The task is to find a crystal with a density of states near the Fermi level of 0.46 states/eV per atom, within 0.03 states/eV per atom. There are 10 crystals that contain iron to choose from. We calculate them one by one with PBEsol in SIESTA.

The table shows the mean nearest-neighbour distance for each candidate. These values come from earlier calculations.

```
candidate            mean nearest-neighbour distance (Å)
FeB (Pnma)                                         1.963
Ca2FeCl2O2 (I4/mmm)                                2.295
Li2FeCuO4 (I-4m2)                                  1.954
FeCo3 (Pmm2)                                       2.451
FePb2O3 (Immm)                                     2.138
Fe3Co (P4/mmm)                                     2.431
BaFeO3 (P6_3/mmc)                                  2.068
MnFe2Co (Pmmm)                                     2.421
FeNi3 (Pmmm)                                       2.458
SrFeSnBi (I4/mmm)                                  2.952
```

Earlier results hold a useful hint for crystals that contain iron. Those with a larger mean nearest-neighbour distance tend to have a higher density of states near the Fermi level. So the mean nearest-neighbour distance guides the search. Our first choice is BaFeO3. The calculated density of states near the Fermi level is 0.30 states/eV per atom. The result is too low. A crystal with a larger mean nearest-neighbour distance should help. We choose FePb2O3, at 2.138 Å, and get 0.44 states/eV per atom. It is within the tolerance, so the search ends with this crystal.